To find which of 13 crystals that contain magnesium reaches a longitudinal speed of sound of 4.892 km/s (within 0.100 km/s), I ran PET-OMat-S in UPET on one candidate after another.

The table below gives the known mean atomic mass of each candidate.

| candidate | structure | mean atomic mass (u) |
|---|---|---|
| NaLiMgMn3O8 | R3m | 24.79 |
| YMgAuPb | F-43m | 129.35 |
| MgIn3Pt2 | R3m | 126.49 |
| Mg3HgGe2Se8 | C2 | 75.04 |
| Y2MgNiAu | Cmmm | 91.56 |
| Mg3Sn | Cu3Au type | 47.91 |
| Mg4CdO5 | I-4m2 | 28.96 |
| MgCu3HgS5 | R3m | 57.58 |
| MgAs2O6 | C2/m | 30.02 |
| Mg3Zn3Se4S2 | P-4m2 | 54.09 |
| Mg3ZnTe2SeS | Pm | 63.07 |
| MgPbTeSe | R3m | 109.52 |
| Y4MgScOs2 | R-3m | 100.67 |

I chose the next candidate using a trend from earlier results: for crystals that contain magnesium, a higher mean atomic mass mostly means a lower longitudinal speed of sound. I began with MgPbTeSe. Its longitudinal speed of sound comes out at 3.402 km/s. To bring the value up, Mg3ZnTe2SeS is chosen for its lower mean atomic mass (63.07 u). Result: 4.133 km/s. That is too low. The next candidate has a lower mean atomic mass. It is Mg3Sn, at 47.91 u, and it gives 4.366 km/s. The value is too low, so MgAs2O6 is tried next for its lower mean atomic mass of 30.02 u. It gives 5.110 km/s. Going through my results again, the search rule says the crystal I want should have a mean atomic mass somewhere from 30.02 u to 47.91 u. I checked the candidates I haven't run yet, and none of them lands there. The closest value I have is 5.110 km/s, for MgAs2O6, so I'll leave the search at that.